Calculations with PBEsol in the unnamed plane-wave code are carried out at several values of the share of W replaced by Bi until the density of states near the Fermi level of TiTaW2 (P2/m) lies within 0.03 states/eV per atom of 0.85 states/eV per atom. Only the settings 0, 6.25, 12.5 and 25 % may be used for the runs.

The first calculation, at 12.5 %, yields 0.92 states/eV per atom.

With the value too high and only one run available, the direction is unknown, and a second run at 6.25 % returns 0.98 states/eV per atom.

A linear estimate from the last two results places the target near 19.8 %. The closest setting that can be used is 25 %, which yields 0.79 states/eV per atom.

The search ends without a setting within the tolerance. Neighbouring settings 12.5 % and 25 % give results on either side of 0.85 states/eV per atom. Of these, 25 % is closer, with 0.79 states/eV per atom. Interpolating linearly places the target at about 19.2 %.